### Selection of a crystal with a given Debye temperature from crystals of space group P-6m2

Using SevenNet 0.13.0 and SevenNet-l3i5, the Debye temperature is calculated for candidates from a set of 12 crystals of space group P-6m2, one at a time, until a value within 10.0 K of 99.9 K is found. Values of mean nearest-neighbour distance for all candidates are available from earlier calculations and are given in the table.

\begin{tabular}{lr}
\hline
candidate & mean nearest-neighbour distance (Å) \\
\hline
Mo2SiC & 2.293 \\
FeNi2Pt & 2.496 \\
AgAu2Sb & 2.929 \\
HfTiN2 & 2.184 \\
In2CdGeO6 & 2.016 \\
Co3Cu5 & 2.301 \\
Co5CuRu & 2.495 \\
EuAl9PdRh & 2.616 \\
Al3Cu5 & 2.411 \\
Eu2Sc2As2C & 2.617 \\
GaNi6Sn & 2.528 \\
ZrMoN2 & 2.235 \\
\hline
\end{tabular}

Selection rule, valid for crystals of space group P-6m2: a larger mean nearest-neighbour distance mostly indicates a lower Debye temperature, according to earlier results. For Eu2Sc2As2C, the first crystal calculated, the Debye temperature comes out as 227.1 K. Since the value exceeds the target, the search moves to a larger mean nearest-neighbour distance. AgAu2Sb, at 2.929 Å, gives 92.9 K. This crystal is the one sought, and the search ends.